The task was to set the biaxial strain in the (0001) plane so that Zr2SN2 (P-3m1) had a density of 5.331 g/cm³, within 0.010 g/cm³. Calculations with PBE in SIESTA 5.4.2 answered it. The answer had to come from runs at -1, 0, +1 and +2 %. Those were the only settings allowed.

The first run was at -1 %. It gave 5.527 g/cm³. So far the result was too high. It is known that stretching a crystal usually lowers its density. That pointed to +1 % as the next setting. The run gave 5.394 g/cm³.

A linear estimate put the target at about +1.9 %. The next run used +2 %, the nearest setting. Result: 5.332 g/cm³. The target was 5.331 g/cm³, and this result fell within the tolerance. The search ended.